## How the lattice parameter a of Al (hcp) depends on share of Al replaced by Zn

At what share of Al replaced by Zn does the lattice parameter a of Al (hcp) come to 2.75 Å, to within 0.01 Å? I looked for it with PBEsol, run in GPAW. The settings available to me are 0, 25, 75 and 100 %, and nothing in between.

Starting at 100 %, I got 2.61 Å.

Since the first run already used a setting at the end of the range, there was nowhere to go but back. Its value had been too low. I moved to 25 %. That run gives 2.78 Å.

The results at 25 % and 100 % bracket the target. The next run was at 75 %, in between, and gives 2.71 Å.

So there is no setting that works. 2.75 Å lies between what 25 % and 75 % give, and they are adjacent. Both results are outside the tolerance. Of the two, 25 % is closer at 2.78 Å. A straight-line estimate gives about 46 % for the target.